Biaxial strain in the (0001) plane as a control on the minimum optical phonon frequency of Li3P (P6_3/mmc)

For Li3P (P6_3/mmc), the goal is a minimum optical phonon frequency of 115.8 cm⁻¹ within 0.8 cm⁻¹, and the biaxial strain in the (0001) plane that gives it is sought through PET-OMat-S calculations in UPET. Only the settings -2, -1, 0, +1 and +2 % were available for the runs.

The search begins at 0 %, with a result of 126.1 cm⁻¹. This is too high, and one run does not show which way to go, so a second run is made at +2 %. It gives 115.7 cm⁻¹.

That result lies close enough to 115.8 cm⁻¹, so no further run is needed. Between the runs, an interpolation places the setting for exactly 115.8 cm⁻¹ near +1.98 %.